This memo describes a search for the share of P replaced by N at which Ga4AsP3 (Pmm2) has a lattice parameter c of 5.2996 Å, with a tolerance of 0.0400 Å. The calculations use PBE in SIESTA. Only the following settings can be evaluated: 0, 33.3, 66.7 and 100 %.

A first calculation at 100 % yields 4.8531 Å. The first run used the setting at one end of the available range, and its result was too low. Only settings on one side therefore remain, and the next run uses 33.3 %. It gives 5.3141 Å. This meets the tolerance, and the search is complete after two runs. By interpolation between the runs, a value of exactly 5.2996 Å corresponds to about 35.4 %.